Runs with PBEsol in GPAW 26.7.0 are used to find the biaxial strain in the (001) plane at which SiGe5N8 (Pm) reaches an in-plane stress of -8.6 GPa. A deviation of up to 0.9 GPa is accepted. Calculations are available only at -2.4, -1.2, +1.2 and +2.4 %.

The starting point is +1.2 %. There the value is 4.2 GPa. A result that is too high calls for a change of setting. The change is chosen because more stretching needs more tensile stress. -1.2 % is taken next. It yields -4.5 GPa. A linear estimate gives about -2.3 %. The run is made at -2.4 %, as close as the settings allow. The result is -9.2 GPa. The target of -8.6 GPa is reached within the tolerance. The search ends after three runs.

All runs are collected in the following table. They appear in the order in which they were carried out.

```
strain (%)  in-plane stress (GPa)
1.2                           4.2
-1.2                         -4.5
-2.4                         -9.2
```